### Finding the biaxial strain in the (100) plane that gives Li3PO4 (Pmn2_1) a chosen minimum direct gap

My aim was to find the biaxial strain in the (100) plane for which the minimum direct gap of Li3PO4 (Pmn2_1) comes to 6.357 eV with an accuracy of 0.020 eV. I did this with TPSS in VASP 6.6.1. The atomic positions and cell shapes come from a relaxation that I had done before with PBE. My calculations are limited to the settings -1.5, -0.75, 0, +0.75 and +1.5 %.

At +0.75 %, where I began, the value came out as 6.147 eV. The first result was too low. To see which direction would bring it up, I also calculated at −0.75 % and got 6.302 eV. The straight line through the two most recent points meets the target at about −1.28 %, so I chose −1.5 % as the nearest possible setting. This gave 6.364 eV. That is close enough to the target of 6.357 eV, and the search ended after three runs.

I have collected every run in the following table, keeping the order in which they were done.

```
strain (%)  minimum direct gap (eV)
0.75                          6.147
−0.75                         6.302
−1.5                          6.364
```